At which share of Se replaced by Te does the lattice parameter c of SnPbSeS (P4/mmm) come to 5.899 Å, within 0.010 Å? The search answers this with LDA calculations in VASP 6.6.1. Calculations are available only at 0, 25, 50, 75 and 100 %.

The starting point is 50 %. There the value is 6.007 Å.

The result is too high. A single run cannot show the direction. The next run is at 100 %, and it gives 6.115 Å.

The straight line through the last two points gives 0 %. The nearest possible setting is 0 %. There the value is 5.893 Å.

The result matches the target of 5.899 Å within the tolerance. No further run is needed.

The table below lists all runs described above, in the order in which they were made.

| share replaced (%) | c (Å) |
|---|---|
| 50 | 6.007 |
| 100 | 6.115 |
| 0 | 5.893 |